Finding the pressure that gives Mg2ZnCdO4 (P4/mmm) its desired lattice parameter a

At which pressure does the lattice parameter a of Mg2ZnCdO4 (P4/mmm) reach 4.409 Å, within 0.005 Å? Calculations with PBE in CP2K are used to answer this question. Calculations are available only at the following settings: 0, 3, 6 and 12 GPa.

At 3 GPa, the starting point, the calculation returns 4.438 Å.

It is well established that pressure usually shortens the lattice parameters. As the current result was too high, the setting 12 GPa was the sensible next choice, and it returned 4.362 Å.

A linear estimate from the two most recent results points to roughly 6.4 GPa. The closest setting that can be used is 6 GPa, and it yields 4.410 Å.

With this result inside the tolerance, the search is complete after three runs.

Taken together, the runs described above are set out in the table that follows, in chronological order.

| pressure (GPa) | a (Å) |
|---|---|
| 3 | 4.438 |
| 12 | 4.362 |
| 6 | 4.410 |